Among 10 crystals of space group Pmm2, a crystal with a lattice parameter a of 4.092 Å, within 0.040 Å, was sought. Candidates were calculated one after another with PBE+D3(BJ) in SIESTA.

Each candidate's mean atomic mass was available in advance and is shown in the table below.

```
candidate      mean atomic mass (u)
GaIn3Sb2As2                   100.9
GaInAsP                        72.6
MgCdI2Br2                      91.7
MgZn3Se4                       67.0
AlGaIn2Sb2As2                  90.0
Al4BiSbP2                      62.6
Zn2Cd2GeSnO8                   48.2
BaSn2PbO6                      67.8
Si3PbC4                        42.4
Si3SnC4                        31.4
```

The choice was guided by earlier results for crystals of space group Pmm2, in which a higher mean atomic mass mostly went with a larger lattice parameter a. The first candidate was Si3SnC4, whose lattice parameter a came out as 3.201 Å. Since the result was too low, the next candidate was chosen with a higher mean atomic mass. This was GaInAsP (72.6 u), which gave 4.084 Å. This crystal met the target within the tolerance, which concluded the search after two runs.